### A target density among crystals of space group P-3m1 that contain antimony

Among 13 crystals of space group P-3m1 that contain antimony, I looked for one with a density of 4.358 g/cm³, give or take 0.100 g/cm³. Each candidate was calculated separately with PBE in Quantum ESPRESSO. Known mean atomic mass for all candidates:

| candidate | mean atomic mass (u) |
|---|---|
| AuSn2Sb | 139 |
| Cs3Sb2I9 | 127 |
| CaCd2Sb2 | 102 |
| BaCd2Sb2 | 121 |
| SrCd2Sb2 | 111 |
| SrZn2Sb2 | 92 |
| BaMg2Sb2 | 86 |
| Bi2SbTe2S | 138 |
| Y2SbTe2S | 98 |
| SbAs2Te2S | 93 |
| SrMg2Sb2 | 76 |
| SrCaCu2Sb2 | 83 |
| CaMg2Sb2 | 66 |

Looking at earlier results for crystals of space group P-3m1 that contain antimony, those with a higher mean atomic mass tend to have a higher density. I used that to pick candidates.

Starting with Y2SbTe2S, the calculated density is 5.846 g/cm³. Since the result is above the target, I picked a crystal with a lower mean atomic mass, CaMg2Sb2 with 66 u, and got 3.831 g/cm³. From the last two results, a linear estimate gives a mean atomic mass of about 74 u. Of the remaining crystals, SrMg2Sb2 is nearest with 76 u. Its result is 4.115 g/cm³. Drawing a straight line through the previous two points, the target should be near a mean atomic mass of 85 u. The nearest remaining candidate is BaMg2Sb2, at 86 u, which gives 4.327 g/cm³. This crystal fits 4.358 g/cm³, which means the search is over after four runs.